Finding the biaxial strain in the (0001) plane that gives GaInN2 (P3m1) the wanted density

Goal: find the biaxial strain in the (0001) plane at which GaInN2 (P3m1) has a density of 6.136 g/cm³, give or take 0.020 g/cm³. Method: MACE-MPA-0 in MACE 0.3.16. Calculations were possible at -2.4, -1.2, 0, +1.2 and +2.4 %, and at no other settings.

The first calculation, at 0 %, gives 6.349 g/cm³.

Stretching a crystal usually lowers its density. Given that the value is too high, +2.4 % is the sensible next setting, and it gives 6.133 g/cm³. This one is inside the tolerance, and the search ends with two runs.